The task was to find the pressure at which the volume per atom of Al5In2BN8 (P3m1) reached 10.93 Å³, within 0.01 Å³. This was answered with calculations using PET-MAD-S 1.6 in UPET. Only the settings 0, 1.5, 3 and 4.5 GPa were accessible to the calculations.

The first run, at 0 GPa, gave 11.11 Å³.

So far the value had been too high. It is established that pressure lowers the volume per atom, so 1.5 GPa was chosen for the next run, and it gave 11.03 Å³.

Drawing a straight line through the last two results gave about 3.4 GPa for the target. The run at 3 GPa, the nearest possible setting, gave 10.94 Å³.

The value fell within the tolerance around the target of 10.93 Å³, which ended the search.

The table below lists all runs described above, in the order in which they were made.

| pressure (GPa) | volume per atom (Å³) |
|---|---|
| 0 | 11.11 |
| 1.5 | 11.03 |
| 3 | 10.94 |